**Finding the pressure at which Zr (hcp) reaches a given lattice parameter a**

The question is this. At which pressure does the lattice parameter a of Zr (hcp) reach 3.1762 Å, within 0.0040 Å? Calculations with PET-OMAD-S in UPET will answer it. The choice of setting is limited. A run can be made at 0, 1.5, 3 and 4.5 GPa only.

We begin at 3 GPa. The result is 3.1460 Å. The current value is too low. We recall that pressure usually shortens the lattice parameters. This points to 0 GPa as the next setting, and the calculation gives 3.1857 Å. The target lies between the results at 0 GPa and 3 GPa. The next run is therefore at 1.5 GPa, between the two. It gives 3.1653 Å. Neither 0 GPa nor 1.5 GPa gives a result within the tolerance, although the target of 3.1762 Å lies between them. No other setting lies in between. The closest result is 3.1857 Å, from 0 GPa. A straight line between the two points meets the target near 0.7 GPa.